### Crystals that contain nitrogen screened by density

Our candidates are 14 crystals that contain nitrogen. The goal is a density of 10.396 g/cm³, within 0.300 g/cm³. Each calculation uses PET-OMat-S in UPET 0.3.1 and covers one crystal.

Here is the mean atomic mass of each candidate. These values are already known.

| candidate | mean atomic mass (u) |
|---|---|
| In2AsN (P-4m2) | 80 |
| TiTa2Nb2N5 (R3m) | 67 |
| Mn2Fe2N (Cmmm) | 47 |
| Ta3Nb2VN6 (P-6) | 72 |
| Zr2TiN3 (I4/mmm) | 45 |
| In6Sb5N (P-4m2) | 109 |
| Ta2N (R-3m) | 125 |
| Hf3Ti2WN6 (Pm) | 75 |
| Ge3P2N2 (P2_1/m) | 44 |
| Ti3Al2N5 (C2/m) | 27 |
| Y2Sc6CN (Fm-3m) | 47 |
| SiGe5N8 (I-4) | 36 |
| Y2Sc2InN5 (R-3m) | 45 |
| GdN (rock salt) | 86 |

We can lean on earlier results for crystals that contain nitrogen. In those, crystals with a higher mean atomic mass mostly had a higher density. The choice follows this trend.

The first candidate is Mn2Fe2N. Its density comes out as 7.562 g/cm³. That is too low. So next we pick a crystal with a higher mean atomic mass: Ta3Nb2VN6, at 72 u. It gives 10.576 g/cm³. That is close enough to 10.396 g/cm³. This crystal is the one we wanted.